For Al2Ni3Cu3 (P-4m2) I look for the biaxial strain in the (110) plane at which the density comes to 7.456 g/cm³, within 0.008 g/cm³, using PET-OMat-S calculations in UPET 0.3.1. Keep in mind that the only settings I am able to compute are -1.5, -1, -0.5 and 0 %.

At -1.5 % I obtain 7.554 g/cm³. So far the result is too high, and I know that stretching a crystal usually lowers its density. That points me to -0.5 %. It gives 7.476 g/cm³. I have not gone far enough yet, although the direction is right. At 0 % I get 7.435 g/cm³. No available setting works here. The target of 7.456 g/cm³ falls between the results of the neighbours -0.5 % and 0 %, and neither is within the tolerance. The closest is -0.5 % at 7.476 g/cm³. Interpolating linearly, I would expect the target at roughly -0.26 %.